**The pressure at which Sr2Cl2O (Cmmm) reaches a target lattice parameter a**

Runs with PBE in Quantum ESPRESSO 7.5 are used to determine the pressure at which Sr2Cl2O (Cmmm) has a lattice parameter a of 4.894 Å, within 0.010 Å. The settings open to calculation are limited to 0, 1.5, 3 and 6 GPa.

The first run, at 0 GPa, gives 5.097 Å. At this stage the result is too high. It is known that pressure usually shortens the lattice parameters, so the search moved to 3 GPa, which gave 4.973 Å. A linear estimate from the last two runs puts the target at roughly 4.9 GPa. The closest setting available is 6 GPa, and it gives 4.891 Å. As this is within the tolerance around the target, the search ends.